We searched among 12 crystals of four elements for one with a volume per atom of 29.574 Å³, within 0.700 Å³, calculating the volume per atom of one candidate at a time with r2SCAN in VASP.

The table below listed the candidates with their mean atomic mass, which was known before the search began.

| candidate | mean atomic mass (u) |
|---|---|
| TiTaSi3Ge (C222) | 64.3 |
| RbTiCuN2 (P-4m2) | 45.0 |
| ZrTa3Si3Ge (Pm) | 98.9 |
| LiLaCdSb2 (Pmmm) | 100.4 |
| InB5Sb4P2 (P3m1) | 59.8 |
| Sn2Pb2TeSe3 (P4/mmm) | 127.0 |
| AlIn5As4P2 (Pmm2) | 80.2 |
| La2LuAl3O9 (Cmmm) | 45.2 |
| MgCdHg2Se4 (Pmm2) | 106.7 |
| In6SbAs4P (Pm) | 95.1 |
| Ga4Te2SeS3 (Cm) | 70.9 |
| Si3Ge2SnN8 (C2) | 32.9 |

Among crystals of four elements, earlier results showed that the volume per atom was mostly larger where the mean atomic mass was higher. The search followed this trend.

The search started with La2LuAl3O9. Its volume per atom was 10.483 Å³. The value lay below the target, so the search moved to a higher mean atomic mass. For Sn2Pb2TeSe3, with 127.0 u, the calculation gave 29.897 Å³. The result was within the tolerance of the target, which identified this crystal as the one sought.